Searching crystals that contain indium for a wanted mean nearest-neighbour distance

Among 16 crystals that contain indium, which one reaches a mean nearest-neighbour distance of 2.05 Å within 0.03 Å? The mean nearest-neighbour distance is calculated for a single candidate at a time, using PBEsol in VASP. The mean atomic mass of each candidate is already known and is listed below.

| candidate | mean atomic mass (u) |
|---|---|
| In2CuAg (P3m1) | 100.26 |
| InCdBiTe (R3m) | 140.95 |
| AlIn3Sb4 (P-43m) | 107.31 |
| YInMoSnS8 (I-4m2) | 56.24 |
| AlGaInAs3 (Cm) | 72.72 |
| Sc2InN3 (C2/m) | 41.13 |
| Al2In2Sb3As (Cmm2) | 90.48 |
| Al4InN5 (Immm) | 29.28 |
| Al5InAs2N4 (Cm) | 37.97 |
| InAuPd2 (P4_2/mmc) | 131.16 |
| Al5InAs6 (P3m1) | 58.27 |
| GaInSbP (C2/m) | 84.32 |
| GaIn2AuP4 (Pmm2) | 77.53 |
| In2AsP (I-42d) | 83.88 |
| GaIn3P4 (I422) | 67.26 |
| GaIn2 (I4/mmm) | 99.79 |

Within crystals that contain indium, earlier results show the mean atomic masses and mean nearest-neighbour distances mostly rising together, with a higher mean atomic mass usually meaning a larger mean nearest-neighbour distance. This is what guides our choice.

We start with GaInSbP, which gives 2.77 Å.

That is too high, so next comes a crystal with a lower mean atomic mass: Al4InN5, whose mean atomic mass is 29.28 u. It gives 2.02 Å.

This crystal meets the target of 2.05 Å within the tolerance, which ends the search after two runs.